# Finding the share of Y replaced by Sc that gives YS (rock salt) a chosen density

The aim was to find the share of Y replaced by Sc that brings the density of YS (rock salt) to 4.329 g/cm³, within 0.060 g/cm³. I calculated it with PBEsol in VASP. Only the settings 0, 25, 50, 75 and 100 % are open to calculation here.

The first run, at 100 %, gives 3.741 g/cm³.

At the extreme setting used first, the result was too low. I therefore turned to the remaining side and ran 75 %, which gives 4.050 g/cm³.

A straight line through the two latest runs points to about 52 %. The nearest available setting is 50 %, where I obtained 4.351 g/cm³.

The result meets the target of 4.329 g/cm³ within the tolerance, so the search ends after three runs.